To find the strain along [001] under uniaxial stress that gives Pd2TeSeS2 (Pc) a density of 5.71 g/cm³ (within 0.01 g/cm³), I ran GPAW 26.7.0 with r2SCAN at several settings. We can only run it at 0, +1.2, +2.4 and +3.6 %.

First I tried 0 %. The result was 5.82 g/cm³. The value is too high. From physics, stretching a crystal usually lowers its density. So the next run uses +1.2 %. The result is 5.77 g/cm³. Drawing a straight line through the last two points gives about +2.6 %. The closest I could run was +2.4 %, which gave 5.71 g/cm³. This lies within the tolerance of the target. The search took three runs.